## Finding the pressure at which Zn4PbSe5 (I4/mmm) reaches a target volume per atom

Which pressure gives Zn4PbSe5 (I4/mmm) a volume per atom of 20.0 Å³, allowing 0.1 Å³? The answer comes from calculations with MACE-MPA-0, run in MACE. Runs can only be done at 0, 2, 4 and 6 GPa. Nothing in between is available.

The first run, at 0 GPa, gives 21.8 Å³. So far the result is too high. It is known that pressure lowers the volume per atom. This points to 2 GPa as the next setting, and it gives 21.1 Å³. A straight line through the two latest runs crosses the target at about 5.1 GPa. The run at 6 GPa, nearest to this, gives 20.0 Å³. This lies within the tolerance, and the search ends.